Our question is simple to state: what share of Fe replaced by Pd brings the volume per atom of FeCoNi (P3m1) to 10.6 Å³, to within 0.1 Å³? Calculations with PBEsol in VASP will tell us. Runs are available at 0, 33.3, 66.7 and 100 % and at no other settings.

The first run, at 100 %, gives 12.0 Å³.
The value from the first run, made at the end of the range, is too high. The remaining settings all lie on one side, so 66.7 % comes next. It yields 11.6 Å³.
We moved in the right direction, just not far enough. At 33.3 % we get 11.1 Å³.
That was a step the right way but too small. Going on to 0 % gives 10.6 Å³.
We are now close enough to the target of 10.6 Å³, and the search is complete after four runs.

Below is the full list of runs from the steps above, kept in the order in which they were made.

| share replaced (%) | volume per atom (Å³) |
|---|---|
| 100 | 12.0 |
| 66.7 | 11.6 |
| 33.3 | 11.1 |
| 0 | 10.6 |